I ask which of 8 crystals of space group P-4m2 has a minimum direct gap of 2.823 eV, within 0.090 eV, and calculate the minimum direct gap one candidate at a time with optB88-vdW in CP2K 2026.2. The table gives the volume per atom of every candidate, as obtained in earlier calculations.

```
candidate	volume per atom (Å³)
LaTaO4	12.67
GaBAs2	18.75
YTaO4	11.46
Si3Sn	24.01
TaAlO4	9.94
LiInSe2	26.65
Al6BiSb5	30.81
ZnSnP2	23.59
```

In earlier results for crystals of space group P-4m2, candidates with a larger volume per atom mostly showed a smaller minimum direct gap. I choose the next candidate accordingly.

1. A first calculation for LaTaO4 yields 2.680 eV.
2. Since the value is too low, the next candidate should have a smaller volume per atom. I take YTaO4 (11.46 Å³), which yields 2.849 eV.

I therefore take this crystal as the one I was looking for, since its result meets the target within the tolerance. In total I made two runs.